We want to find, among 14 crystals of three elements, one whose effective hole mass is 1.83 mₑ to within 0.04 mₑ. Each candidate is calculated in turn with PBE+D3 in CP2K. These calculations start from structures previously relaxed with PBE. Earlier calculations give the minimum direct gap for every candidate, as listed in the following table.

```
candidate	structure	minimum direct gap (eV)
Ge2SiN4	R3m	1.9
AlBiO3	R-3c	2.6
AlGa5N6	R3	2.1
Al4B3P7	Cm	0.9
GeSnN2	Ima2	1.6
RbAu3O2	P-3m1	1.9
Si4SnC5	R3m	2.7
Zn5SeS4	R3m	1.5
Zn3CdSe4	Pmm2	0.8
Ag4I3Cl	Pm-3m	2.1
B4P3N	Pmm2	0.8
In2Ge2O7	C2/m	1.7
Al3GaO6	R3	4.6
AlGa5N6	Cm	2.0
```

For crystals of three elements, a larger minimum direct gap mostly goes with a larger effective hole mass, as earlier results show. We use this to choose among the candidates. The search opens with Zn5SeS4, whose effective hole mass is 0.39 mₑ. Being below the target, this points to a larger minimum direct gap, so we try Al3GaO6 at 4.6 eV. It yields 1.82 mₑ. The result agrees with 1.83 mₑ within the tolerance, so this is the crystal that was sought.